From 14 crystals that contain sodium, a crystal is to be identified whose formation energy is −1.77 eV/atom, within 0.09 eV/atom. The formation energy is obtained one candidate at a time from SevenNet-l3i5 calculations in SevenNet.

The table below lists the volume per atom of each candidate, as obtained in earlier calculations.

\begin{tabular}{lrr}
\hline
candidate & structure & volume per atom (Å³) \\
\hline
NaS & P-62m & 23.01 \\
NaTi2O3 & P-3m1 & 10.40 \\
Na3Ta2SbO9 & P-3m1 & 12.52 \\
NaLi4F5 & I4/mmm & 9.65 \\
NaLiTa2O6 & Cmmm & 11.96 \\
Na4MnTe2Cl2 & I4/mmm & 26.68 \\
NaMgF3 & cubic perovskite & 12.35 \\
NaNbSb2O6 & P4mm & 15.92 \\
Na2OsO4 & P-62m & 12.33 \\
NaLaHf2O6 & Fm-3m & 13.87 \\
NaReO4 & I4\_1/a & 14.90 \\
Na3NbO8 & I-42m & 13.60 \\
KNaTaNbO6 & R3 & 13.11 \\
NaTa3O8 & Pmmn & 14.78 \\
\hline
\end{tabular}

Since earlier results for crystals that contain sodium show that a larger volume per atom mostly accompanies a higher formation energy, this relation serves as a guide in choosing among the candidates.

Starting with NaLi4F5, the calculated formation energy is −2.89 eV/atom. The value is too low. Taking NaNbSb2O6 next, whose volume per atom is 15.92 Å³ and thus larger, gives −1.63 eV/atom. A straight line through the last two results puts the target at a volume per atom of about 15.22 Å³. Of the crystals left, NaReO4 comes nearest, with 14.90 Å³. It gives −1.81 eV/atom. This lies within the tolerance, and the crystal is accordingly the one sought.